Tungsten vacancies: selecting by defect formation energy

Which of these 12 tungsten vacancies has a defect formation energy of 4.80 eV, within 0.07 eV? Each candidate is calculated in turn, with PBE+D3(BJ) in VASP. Each candidate has a known outward shift of the neighbours from earlier work. The values are these:

| candidate | crystal structure | defect | mean outward shift of neighbours (Å) |
|---|---|---|---|
| W4Se3S5 | Cm | W vacancy (site 1 of 4), cell of 23 atoms | −0.011 |
| W4TeSe7 | P3m1 | W vacancy (site 2 of 4), cell of 35 atoms | −0.013 |
| VWSe2S2 | P-6m2 | W vacancy, cell of 23 atoms | −0.048 |
| WS2 | P6_3/mmc | W vacancy, +2.4% biaxial strain in the (0001) plane, cell of 23 atoms | 0.030 |
| WMoSe4 | P-6m2 | W vacancy, cell of 23 atoms | −0.036 |
| NbWSe2S2 | P3m1 | W vacancy, cell of 23 atoms | 0.013 |
| TaWSe3S | P3m1 | W vacancy, cell of 23 atoms | 0.022 |
| VWS4 | P-6m2 | W vacancy, cell of 23 atoms | 0.002 |
| W3MoSe8 | Pmm2 | W vacancy (site 1 of 3), cell of 23 atoms | −0.036 |
| W3MoSe6S2 | Pm | W vacancy (site 1 of 3), cell of 23 atoms | −0.004 |
| TaW2MoS8 | P3m1 | W vacancy (site 2 of 2), cell of 35 atoms | 0.003 |
| NbWTe2S2 | P-6m2 | W vacancy, cell of 23 atoms | −0.102 |

Earlier results for tungsten vacancies show a trend. Those with a larger outward shift of the neighbours mostly have a higher defect formation energy. This guides the choice.

The W vacancy in W3MoSe6S2 is calculated first. It gives 4.98 eV. Since the result is too high, the next candidate has a smaller outward shift of the neighbours. This is the W vacancy in W4Se3S5, with −0.011 Å. Its result: 5.22 eV. With the W vacancy in W4Se3S5 the result got worse, not better. So the outward shift of the neighbours is not the whole story. The search continues. Since the result is too high, the next candidate has a smaller outward shift of the neighbours. This is the W vacancy in WMoSe4, with −0.036 Å. Its result: 4.81 eV. This is the crystal that was sought.